Finding the pressure that gives CuPt (P4/mmm) a chosen volume per atom

The question is at which pressure the volume per atom of CuPt (P4/mmm) reaches 12.7 Å³, within 0.1 Å³. Calculations with MEAM in LAMMPS answer it. Runs are available only at 0, 3, 6, 9 and 12 GPa.

The search starts at 0 GPa. This gives 13.5 Å³. The next run uses 6 GPa and gives 13.1 Å³. This choice follows from the last result, which was too high, and from the fact that pressure lowers the volume per atom. A linear estimate from the last two runs puts the target near 12.0 GPa. The closest available setting is 12 GPa, which gives 12.7 Å³. With this, the target is reached. Three runs were needed in total.